### Screening indium-doped crystals that contain nitrogen for a given change in volume per atom

Which of 12 indium-doped crystals that contain nitrogen has a change in volume per atom of 3.0 %, within 0.1 %? To answer this, the change in volume per atom is computed with PBEsol, using VASP 6.6.1, for one candidate at a time. The following table summarizes the distance to the site's neighbours of the candidates, as obtained in earlier calculations.

```
candidate  crystal structure                                                             defect  mean distance to neighbours (Å)
ZnSiN2                   R3m                                         In-doped, cell of 28 atoms                            2.045
SiGeSnN4                  Cm                                         In-doped, cell of 28 atoms                            2.163
RbYCdN2                P-4m2                                         In-doped, cell of 30 atoms                            2.232
NaSnN                 P6_3mc                                         In-doped, cell of 24 atoms                            2.182
Si2GeN4               P2_1/m                                         In-doped, cell of 28 atoms                            2.021
HfGe5N8                  I-4                                         In-doped, cell of 28 atoms                            2.132
HgSiN2                   R3m                                         In-doped, cell of 28 atoms                            2.043
Sc2AgGeN4              P-6m2                                         In-doped, cell of 32 atoms                            2.226
Si3Ge3N8                Imm2                                         In-doped, cell of 28 atoms                            2.140
NbMoN2                 P-6m2                                         In-doped, cell of 36 atoms                            2.274
GaAl3N4                 P3m1                                         In-doped, cell of 32 atoms                            2.084
MgGa2GeN4               Pmm2  In-doped, +2% biaxial strain in the (001) plane, cell of 32 atoms                            2.123
```

The choice is guided by earlier results for indium-doped crystals that contain nitrogen, in which a larger distance to the site's neighbours was mostly accompanied by a smaller change in volume per atom.

Starting with In-doped GaAl3N4, the search obtains a change in volume per atom of 2.2 %.

This is too low, so the next candidate should have a smaller distance to the site's neighbours: In-doped Si2GeN4, with 2.021 Å. It gives 3.6 %.

From the last two results, a linear estimate puts the target at a distance to the site's neighbours of about 2.048 Å. The best match among the remaining candidates is In-doped ZnSiN2, with 2.045 Å. It gives 3.0 %.

The target is reached with In-doped ZnSiN2, at 3.0 %. In total, three runs were needed.